We search 12 films that contain phosphorus for an electron affinity of 4.28 eV, within 0.04 eV, using PBEsol calculations in VASP 6.6.1, one candidate after another. Known from earlier calculations, the band gap of each candidate is given in the following table.

```
candidate         crystal structure                    film  band gap (eV)
Al2PN(010)                       Cm                  15.6 Å            2.2
Cd4SbPCl2(11-20)                  –  9 Å, Sb at the surface            0.7
Ag3SnP7(010)                 P2_1/m                  16.5 Å            0.2
MgSiP2(010)                  Pna2_1                  12.1 Å            1.6
In2PN(100)                   Pmn2_1                   7.6 Å            0.9
In2AsP(110)                   I-42d                   8.4 Å            1.1
Ga2InP3(110)                 Cmc2_1                  11.6 Å            1.5
In5As2P3(11-20)                 R3m                   8.4 Å            1.1
In2SbP(11-20)                   R3m                   4.4 Å            1.5
Al2SbP(11-20)                  P3m1                  12.3 Å            0.8
InP(110)                          –  10 Å, P at the surface            1.0
Cd2PI(11-20)                    R3m                   4.3 Å            2.2
```

For films that contain phosphorus, the band gap and the electron affinity mostly move in opposite directions in earlier results, with a larger band gap going with a smaller electron affinity. The choice below follows this.

1. As a first candidate, Al2SbP(11-20) gives 4.03 eV.
2. With the value below the target, Cd4SbPCl2(11-20) is chosen for its smaller band gap of 0.7 eV. It yields 4.30 eV.

The search among the candidates therefore ends with this crystal, whose result lies within the tolerance.